At which strain along [1-100] under uniaxial stress does the transverse strain of SiC (R3m) reach 0.24 %, within 0.02 %? Calculations with HSE06 in the unnamed plane-wave code answer this. Runs could be performed at -1.5, -0.75, +0.75 and +1.5 % and at no other settings.

To begin with, a run at +1.5 % gives -0.21 %.

The value so far was too low. Since a crystal that is stretched in one direction usually shrinks across it, the next run moved to -0.75 %, which gave 0.11 %.

The last two runs, joined by a straight line, point to about -1.66 %. The closest available setting, -1.5 %, gives 0.23 %.

Since this is within the tolerance of the target value, the search was complete after three runs.